My aim was to find the pressure for which the lattice parameter b of Ti7NiSi8 (Cm) comes to 7.097 Å with an accuracy of 0.008 Å. I did this with PBE in VASP. I could only run the calculations at 0, 4, 8, 12 and 16 GPa.

I started at 0 GPa and got 7.226 Å.

The value so far was too high. Since pressure usually shortens the lattice parameters, I moved to 8 GPa, which gave 7.139 Å.

A linear estimate from the last two runs put the target at about 11.9 GPa. I could not use that value exactly, so I ran 12 GPa instead and obtained 7.099 Å.

Since this lies within the tolerance, I took it as the final result and stopped.